## Screening crystals of space group Cm that contain phosphorus for a target shear modulus

Which of 9 crystals of space group Cm that contain phosphorus has a shear modulus of 81.05 GPa, within 0.50 GPa? The candidates are calculated one by one with PET-OMAD-S in UPET 0.3.1. Earlier calculations provide the formation energy for each candidate, as given in the following table.

| candidate | formation energy (eV/atom) |
|---|---|
| Ga4InAs2P3 | −0.3205 |
| In5AsP4 | −0.2007 |
| Al3In3As2P4 | −0.3417 |
| Al5AsP4 | −0.5394 |
| Al4GaInP6 | −0.4731 |
| Al6As5P | −0.4520 |
| Ga5AsP4 | −0.3821 |
| NbAsP | −0.6685 |
| GaIn4Sb2P3 | −0.1330 |

Earlier results for crystals of space group Cm that contain phosphorus show that those with a higher formation energy mostly have a lower shear modulus. This guides the choice of candidates.

For Al4GaInP6, the first candidate, the calculated shear modulus is 39.46 GPa. The result lies below the target. Moving to a lower formation energy, the next candidate is NbAsP, at −0.6685 eV/atom, and it gives 81.38 GPa. This identifies the crystal sought, after two runs.